### A search of crystals that contain silicon by maximum zone-centre phonon frequency without LO shift

Which of 11 crystals that contain silicon has a maximum zone-centre phonon frequency without LO shift of 350 cm⁻¹, within 20 cm⁻¹? To find out, I calculated the maximum zone-centre phonon frequency without LO shift for one candidate at a time. I used PBEsol in GPAW 26.7.0. The mean atomic mass does not need to be calculated. The table lists it for every candidate.

| candidate | structure | mean atomic mass (u) |
|---|---|---|
| Mn2CdSi | P4/mmm | 62.6 |
| Co2IrSi3 | P4/mmm | 65.7 |
| TiSiO4 | F-43m | 23.3 |
| Si3GeSnC3 | Cm | 39.0 |
| Tl2SiI5Br | I4mm | 127.9 |
| Si3Ge3Sn2 | P3m1 | 67.4 |
| TaPtSi | half-Heusler | 134.7 |
| Si3SnO8 | Cmmm | 27.6 |
| WSi2 | P4/mmm | 80.0 |
| Ta2SiGe | Pmmm | 115.7 |
| HfTa2Si4Ge2 | C222 | 88.7 |

The choice of candidate follows earlier results. For crystals that contain silicon, the maximum zone-centre phonon frequency without LO shift mostly falls as the mean atomic mass rises.

The first candidate is WSi2. Its maximum zone-centre phonon frequency without LO shift comes out as 482 cm⁻¹. This is too high. The next choice is HfTa2Si4Ge2, which has a higher mean atomic mass of 88.7 u. Its result is 396 cm⁻¹. The last result is above the target. So I looked for a higher mean atomic mass. Ta2SiGe has a mean atomic mass of 115.7 u and gives 363 cm⁻¹. The result lies within the tolerance. This crystal is the answer, found after three runs.